Calculations with AM05 in SIESTA 5.4.2 are used to find the strain along [100] under uniaxial stress at which Ru2Mo (C2/m) has a density of 11.76 g/cm³, to within 0.01 g/cm³. No settings other than 0, +1, +2 and +3 % were considered in the runs.

The first calculation, at 0 %, results in 11.81 g/cm³. So far the value is too high. +1 % is tried next, since stretching a crystal usually lowers its density. It gives 11.76 g/cm³. This is within the tolerance, and the search is ended.